The question here is which share of Se replaced by Te gives Nb2W2Se3S5 (Pm) a density of 7.174 g/cm³, within 0.020 g/cm³. I calculated it with PBE+D3(BJ) in VASP 6.6.1. The only settings available for runs are 0, 33.3, 66.7 and 100 %.

First run: 100 %, result 7.244 g/cm³. Since the starting setting was already an extreme one and the result was too high, I could only move in one direction. The next run, with 66.7 %, gives 7.167 g/cm³.

66.7 % gives 7.167 g/cm³, close enough to 7.174 g/cm³. Done after two runs. Interpolated between runs, 7.174 g/cm³ falls at roughly 69.7 %.